# Finding the pressure that gives Sr2TiSnO6 (P4/mmm) its target minimum direct gap

We want the pressure at which the minimum direct gap of Sr2TiSnO6 (P4/mmm) comes to 2.829 eV, give or take 0.020 eV. Calculations with PBE+U in the unnamed code should tell us. For this study, runs are limited to 0, 2, 4 and 8 GPa, with nothing in between.

First up is 2 GPa, giving 2.900 eV. Since the result is too high and a single run gives no direction, we add a run at 0 GPa, which gives 2.780 eV. Between 0 GPa and 2 GPa the result crosses 2.829 eV, but there is no setting in between, and neither end is close enough. We report 0 GPa, which gives 2.780 eV. A linear estimate places the target near 0.8 GPa.